The target is an elastic constant C33 of 454 GPa ± 10 GPa. Among 11 crystals that contain carbon, candidates are calculated one by one using PET-MAD-S 1.6 (UPET 0.3.1).

The volume per atom of the candidates, known from previous calculations, is listed below.

| candidate | structure | volume per atom (Å³) |
|---|---|---|
| AlMoC | P31m | 11.96 |
| Si5C | P3m1 | 16.66 |
| TaNbRuC | P-6m2 | 13.83 |
| ZrSi4C5 | P3m1 | 11.50 |
| HfNb2C | P6_3/mmc | 16.15 |
| Ti3Al2WC2 | P3m1 | 13.61 |
| AlWCN | P3m1 | 11.72 |
| Al2W4CN | P-3m1 | 12.81 |
| Si7SnC8 | R3m | 11.06 |
| HfV4C3 | P6_3/mmc | 11.22 |
| Ti3MoC4 | I4/mmm | 10.18 |

Previous results for crystals that contain carbon establish a tendency for the elastic constant C33 to be lower where the volume per atom is larger. The search makes use of this.

For Ti3Al2WC2, the first candidate, the calculated elastic constant C33 is 280 GPa. The last value lies below the target. Moving to a smaller volume per atom, Ti3MoC4 (10.18 Å³) is calculated, and 550 GPa is obtained. Assuming a straight line through the last two results, the target lies at a volume per atom of about 11.40 Å³. ZrSi4C5 (11.50 Å³) is closest and yields 456 GPa. As this result lies within tolerance of the target value, this crystal is the one sought.